Which of 11 zinc-doped crystals that contain oxygen has a gap between filled and empty levels of 1.27 eV, within 0.07 eV? We calculate the gap between filled and empty levels with HSE06 in the unnamed code, one candidate at a time.

First, the change in volume per atom of every candidate. Earlier calculations give these values:

| candidate | crystal structure | defect | change in volume (%) |
|---|---|---|---|
| SiO2 | I-42d | Zn-doped, cell of 24 atoms | 1.55 |
| Ba2In2O5 | Ima2 | Zn-doped, cell of 36 atoms | −1.42 |
| MgAl2O4 | Cmcm | Zn-doped, cell of 70 atoms | 0.92 |
| LaGaSe2O | Pca2_1 | Zn-doped, cell of 40 atoms | −0.56 |
| LiTaO3 | R3c | Zn-doped, cell of 40 atoms | 0.99 |
| AlAgO2 | Pna2_1 | Zn-doped, cell of 32 atoms | 0.63 |
| Li7TaO6 | R3 | Zn-doped, cell of 28 atoms | 4.91 |
| GeO2 | P3_121 | Zn-doped, cell of 27 atoms | 3.48 |
| LiO | P6_3/mmc | Zn-doped, cell of 72 atoms | 1.35 |
| NbInO4 | P2/c | Zn-doped, cell of 24 atoms | −0.73 |
| YGaO3 | P6_3cm | Zn-doped, cell of 30 atoms | 0.56 |

Earlier results for zinc-doped crystals that contain oxygen link the two properties: a larger change in volume per atom mostly comes with a larger gap between filled and empty levels. This holds for zinc-doped crystals that contain oxygen, and we use it to guide the choice.

First candidate: Zn-doped GeO2. Its gap between filled and empty levels is 1.73 eV.

We are above the target. So we look for a smaller change in volume per atom. Zn-doped SiO2, at 1.55 %, gives 1.32 eV.

It meets the target within the tolerance. We have found our crystal.